This part of the report searches 12 films with (11-20) faces that contain palladium for one with a surface energy of 1.452 J/m², within 0.030 J/m², and the surface energy of each candidate is calculated in turn with EAM in LAMMPS 22 Jul 2025. From earlier calculations, the mean nearest-neighbour distance is available for every candidate, as shown in the following table.

\begin{tabular}{lrrr}
\hline
candidate & crystal structure & film & mean nearest-neighbour distance (Å) \\
\hline
CoPd(11-20) & R-3m & 4.0 Å & 2.5244 \\
Ag2Pd7(11-20) & P-31m & 9.6 Å & 2.6831 \\
PdPt(11-20) & R-3m & 5.5 Å & 2.6170 \\
Ni2Pd(11-20) & P-3m1 & 3.9 Å & 2.4803 \\
AuPd(11-20) & R-3m & 9.8 Å & 2.7122 \\
Ag3Pd(11-20) & P-6m2 & 8.5 Å & 2.7428 \\
NiPd(11-20) & WC type & 8.0 Å & 2.5361 \\
Ni4PdPt2(11-20) & R3m & 6.6 Å & 2.5125 \\
FePd(11-20) & R-3m & 8.0 Å & 2.5811 \\
CoNiPd(11-20) & P3m1 & 7.8 Å & 2.4850 \\
AgAu2Pd(11-20) & P-6m2 & 8.7 Å & 2.7209 \\
Co2NiPd(11-20) & R-3m & 5.1 Å & 2.4666 \\
\hline
\end{tabular}

The choice of candidates was guided by earlier results for films with (11-20) faces that contain palladium, which show that those with a larger mean nearest-neighbour distance mostly have a lower surface energy.

The first candidate is Ni4PdPt2(11-20), whose surface energy comes out as 2.086 J/m².

The result is too high, which points to a larger mean nearest-neighbour distance. The next candidate is therefore AgAu2Pd(11-20), with a mean nearest-neighbour distance of 2.7209 Å, and it gives 1.266 J/m².

According to a straight line through the last two results, a mean nearest-neighbour distance of about 2.6736 Å should meet the target. The closest of the remaining crystals is Ag2Pd7(11-20), with 2.6831 Å, which gives 1.568 J/m².

A linear estimate from the last two results places the target near a mean nearest-neighbour distance of 2.6976 Å. Among the candidates left, AuPd(11-20) is closest at 2.7122 Å, and its result is 1.431 J/m².

That is within the tolerance, which identifies this crystal as the one being searched for.